**Determination of the share of Al replaced by P at which LaAlO3 (R-3c) reaches a specified lattice parameter c**

The question addressed here is what share of Al replaced by P gives LaAlO3 (R-3c) a lattice parameter c of 13.061 Å, within 0.005 Å. It is answered by a sequence of PBEsol calculations in the unnamed plane-wave code. Calculations are available only at the following settings: 0, 7.14, 12.5 and 25 %.

A first calculation at 0 % returns 13.048 Å.
At the extreme setting used first, the value was too low. This leaves only the settings on one side to be tried. The run at 7.14 % gives 13.060 Å.
The deviation from the target is within the tolerance, and the search stops here.